We want to find, among 13 films that contain aluminium, one with an electron affinity of 3.407 eV (within 0.100 eV). Each candidate is calculated in turn using r2SCAN in GPAW.

The band gap values below come from earlier calculations, one for each candidate.

```
candidate         crystal structure                     film  band gap (eV)
YAlO3(11-20)                   R-3c                   10.6 Å            4.8
Al2In3As3P2(010)                 Cm                    6.2 Å            0.9
Al5AsP4(100)                   Imm2                    7.8 Å            1.8
AlGa2Sb2As(100)                Imm2                    6.4 Å            0.2
AlIn2As3(100)                 I-4m2                    8.4 Å            1.4
AlGa4As5(100)                  Imm2                    6.0 Å            0.6
LuScAlN3(010)                  Imm2                    6.8 Å            1.1
ScAlN2(010)                      Cm                   10.1 Å            2.9
Al2InN3(110)                 Cmc2_1                    9.8 Å            2.0
Al3SbAs2(110)                     –  12 Å, Sb at the surface            0.7
AlAgO2(010)                  Pna2_1                    6.9 Å            1.3
AlIn2Sb3(11-20)                P3m1                    4.5 Å            1.5
TaAlO4(100)                    C2/m                   11.6 Å            4.4
```

In films that contain aluminium, the band gap and electron affinity have tended to move in opposite directions in earlier results: a larger band gap mostly means a smaller electron affinity. That guides the search.

For the first calculation I took AlGa2Sb2As(100). The result is 4.728 eV. This is too high. Going to a larger band gap leads to Al2InN3(110), at 2.0 eV, which gives 3.512 eV. Too high, so the next choice is TaAlO4(100), whose band gap is larger at 4.4 eV. The result is 3.475 eV. With this result the crystal counts as a match for 3.407 eV, and no further candidates need to be checked.